# Selecting from crystals of four elements by effective electron mass

Which of 12 crystals of four elements has an effective electron mass of 0.32 mₑ, within 0.02 mₑ? We calculated the effective electron mass with PBE in GPAW 26.7.0, one candidate at a time.

Earlier calculations give the band gap of every candidate. These values are listed below.

| candidate | structure | band gap (eV) |
|---|---|---|
| Ba3MgP2O | P4/mmm | 0.522 |
| Sr2HfSnO6 | C2/m | 3.858 |
| LuScSi2O7 | C2 | 4.606 |
| SrSn2PbO6 | Pmm2 | 0.931 |
| SrAgHSe | P4/nmm | 1.134 |
| CaSc2SnO6 | R-3 | 3.889 |
| AlGa3AsP3 | R3m | 1.350 |
| Sc2AlIn3N6 | Cm | 1.144 |
| Li2Al2Se3S | Pm | 1.031 |
| MgZnAl4O8 | F-43m | 4.314 |
| ZnPbTeSe | P3m1 | 0.651 |
| Pb2BrClF2 | P4mm | 3.000 |

The choice of candidates followed a trend from earlier results for crystals of four elements. In these, the band gap and the effective electron mass mostly rise together.

We began with LuScSi2O7, which gives 2.35 mₑ. The value is too high. The next candidate, Ba3MgP2O, has a smaller band gap of 0.522 eV and gives 0.21 mₑ. The linear estimate for the band gap is 0.732 eV. Among those left, ZnPbTeSe is closest, at 0.651 eV. Its value is 0.32 mₑ. It is therefore the crystal we were looking for. The search took three runs.